This example shows how to search 14 films with (11-20) faces for an electron affinity of 3.28 eV, to within 0.10 eV, by calculating the electron affinity of one candidate at a time with revPBE+D3(BJ) in CP2K. Before these calculations, the crystal structures were relaxed with a different method, PBEsol. Earlier calculations provide the following values of the band gap for the candidates.

| candidate | crystal structure | film | band gap (eV) |
|---|---|---|---|
| ZnSiN2(11-20) | P3m1 | 7.6 Å | 1.152 |
| CdTe(11-20) | wurtzite | 9.2 Å | 1.958 |
| Li2SnN2(11-20) | P-3m1 | 9.8 Å | 0.766 |
| GaIn3AsN3(11-20) | P3m1 | 5.4 Å | 0.177 |
| AlGaSbP(11-20) | R3m | 8.2 Å | 0.981 |
| NaBiS2(11-20) | R-3m | 16.1 Å | 1.551 |
| MgO(11-20) | wurtzite | 6.6 Å | 3.060 |
| GaAlAs2(11-20) | R3m | 6.0 Å | 0.281 |
| LaLuCO(11-20) | R3m | 7.1 Å | 0.723 |
| InGaZnO4(11-20) | R3m | 8.3 Å | 1.518 |
| MgZnCd2S4(11-20) | P3m1 | 4.0 Å | 2.955 |
| Al5SbAs4(11-20) | R3m | 4.1 Å | 1.847 |
| AlCuTe2(11-20) | P3m1 | 8.5 Å | 0.936 |
| AlGa2In2P5(11-20) | R3m | 6.0 Å | 0.591 |

In earlier results for films with (11-20) faces, the band gap and the electron affinity mostly move in opposite directions, with a larger band gap going with a smaller electron affinity. This tells us which candidate to pick. First, MgO(11-20): the calculation gives 2.29 eV. That falls short of the target, so we choose a candidate with a smaller band gap, namely CdTe(11-20) at 1.958 eV. The calculation gives 3.35 eV. This lies within the tolerance, so we have found our crystal after two runs.